**Matching a required effective electron mass within a set of crystals of four elements**

Calculations with LDA in the unnamed plane-wave code were run on one candidate at a time to find which of 10 crystals of four elements had an effective electron mass of 0.176 mₑ, within 0.040 mₑ.

Values of band gap for each candidate, taken from earlier calculations, were as follows.

```
candidate	band gap (eV)
CaBiAsO6 (P312)	1.8
YSc2AlO6 (R3)	4.4
ScAlGa2O6 (Cm)	3.4
MgIn2SiO6 (I4/m)	0.9
Ga2In3As2P3 (Imm2)	0.4
Lu3GaInN5 (R3m)	1.0
Mg3Hg2Te3S2 (Cm)	0.6
Ga2In2N3F3 (R3)	0.8
Cs2Pb2I3Cl3 (Pmmm)	1.2
Ti2SnPb3O9 (Cm)	2.2
```

Candidates were picked using a trend seen in earlier results for crystals of four elements, where those with a larger band gap mostly showed a larger effective electron mass.

Starting with Mg3Hg2Te3S2, the result was 0.113 mₑ. The value was too low. The search moved to a larger band gap with Ga2In2N3F3 (0.8 eV), which gave 0.172 mₑ. This crystal was accepted as the one sought, which ended the search.